**Search over share of Te replaced by Sb for a chosen film height of WTeS (sheet)**

The task is to find the share of Te replaced by Sb at which the film height of WTeS (sheet) reaches 3.409 Å, within 0.005 Å. Each run is a PET-OMat-S+D3(BJ) calculation in UPET. Runs are available only at the following settings: 0, 8.33, 14.29 and 25 %.

A first calculation at 14.29 % gives 3.506 Å.

With one result too high and no direction known, the next run goes to 8.33 %. It gives 3.503 Å.

The last step went the right way but not far enough. The next run goes further, to 0 %, and gives 3.411 Å.

That lies within the tolerance, which ends the search.